The task was to find which of 16 films that contain iron had a surface energy of 2.249 J/m², within 0.050 J/m². The surface energy was calculated with PBEsol in VASP 6.6.1 for one candidate at a time. We started from the mean nearest-neighbour distance of the candidates, which earlier calculations had already provided, as given below.

| candidate | crystal structure | film | mean nearest-neighbour distance (Å) |
|---|---|---|---|
| AlFe2B2(100) | Cmmm | 7.2 Å | 1.98 |
| FeNiB2(010) | Amm2 | 7.1 Å | 1.92 |
| FeCo(110) | CsCl type | 8.0 Å | 2.38 |
| Fe3Co(110) | P4/mmm | 5.9 Å | 2.39 |
| FeCoNi(11-20) | P3m1 | 6.1 Å | 2.37 |
| Fe2MoB4(001) | Immm | 12.5 Å | 1.94 |
| FeB(001) | Pnma | 5.9 Å | 1.89 |
| GdFe2Ge2(100) | I4/mmm | 6.0 Å | 2.41 |
| FeRh(110) | CsCl type | 6.3 Å | 2.53 |
| GaFe3(110) | Fm-3m | 4.0 Å | 2.39 |
| AlFe3(110) | Fm-3m | 8.0 Å | 2.41 |
| FeMoSi2(100) | P2_1 | 9.3 Å | 2.35 |
| FeSb2(001) | Pnnm | 4.7 Å | 2.41 |
| FeNi(110) | P4/mmm | 6.9 Å | 2.40 |
| FeNi3(100) | Pmmn | 6.0 Å | 2.43 |
| FeCoB2(100) | Pmn2_1 | 9.0 Å | 1.93 |

Earlier results for films that contain iron showed that those with a larger mean nearest-neighbour distance mostly had a lower surface energy, and this guided the choice of candidates.

The first candidate was FeNi(110), whose surface energy came out at 2.659 J/m². That was too high, so a crystal with a larger mean nearest-neighbour distance came next: FeNi3(100), whose mean nearest-neighbour distance was 2.43 Å. It gave 2.356 J/m². Since the value was too high, the next candidate had a larger mean nearest-neighbour distance. This was FeRh(110), with a mean nearest-neighbour distance of 2.53 Å, and it gave 2.243 J/m². This was the crystal in question, found after three runs.